Finding the biaxial strain in the (001) plane that gives MgZn3O4 (Cm) the wanted volume per atom

Using the chgnet package with CHGNet 0.3.0+D3(BJ), I searched for the biaxial strain in the (001) plane at which the volume per atom of MgZn3O4 (Cm) comes to 12.19 Å³, within 0.02 Å³. Calculations were possible at 0, +1.5, +3 and +4.5 %, and at no other settings.

Run 1 at 0 % comes out at 12.05 Å³.

The value so far is too low. Since stretching a crystal usually gives it more volume, the next run goes to +3 %, which gives 12.30 Å³.

The last two runs, joined by a straight line, hit the target at roughly +1.7 %. +1.5 % is the nearest setting I can use, and it gives 12.18 Å³.

Close enough to the target of 12.19 Å³. Done after three runs.